Search over pressure for a target lattice parameter c in CdS (wurtzite)

For CdS (wurtzite), we vary the pressure until the lattice parameter c matches 6.6215 Å within 0.0090 Å. All runs use PET-OMAD-S in UPET 0.3.1. The available settings are limited to 0, 1.5, 3, 4.5 and 6 GPa.

The first run, at 0 GPa, gives 6.7163 Å. The current value is too high. Since pressure usually shortens the lattice parameters, the next run uses 3 GPa and gives 6.6209 Å. This lies within the tolerance of the target, and the search ends here. By interpolation, the value would equal 6.6215 Å at approximately 2.98 GPa.